Question: at which pressure does the minimum direct gap of H2C3S2 (P2_1/c) reach 2.24 eV, within 0.05 eV? We answer this with DD-RSH-CAM calculations in the unnamed plane-wave code. Structure relaxation was done separately, with r2SCAN+D3(BJ). Only the settings 0, 1.5, 3, 4.5 and 6 GPa are available for runs.

Run 1 is at 0 GPa and gives 3.15 eV. Run one sat at the edge of the available settings. The value it gave was too high. So the search can only move one way from here. Next up is 3 GPa, which gives 2.47 eV. A linear estimate from the last two points puts the target near 4.0 GPa. We run 4.5 GPa, the closest setting. It gives 2.26 eV. That is within the tolerance of the target. The search ends here.